Task: determine the share of Ga replaced by In for which the mean nearest-neighbour distance of Ga3AlAs4 (P-43m) equals 2.486 Å to within 0.004 Å, using PET-MAD-S 1.6 calculations in UPET. Only 0, 33.3, 66.7 and 100 % may be used as settings for the runs.

A first calculation at 0 % yields 2.454 Å. Since the first run was already at an end of the range and came out too low, all remaining settings lie on one side. 33.3 % is next and gives 2.487 Å. The result agrees with the target of 2.486 Å within the tolerance, so no further runs are needed. By interpolation, the setting for exactly 2.486 Å is about 32.3 %.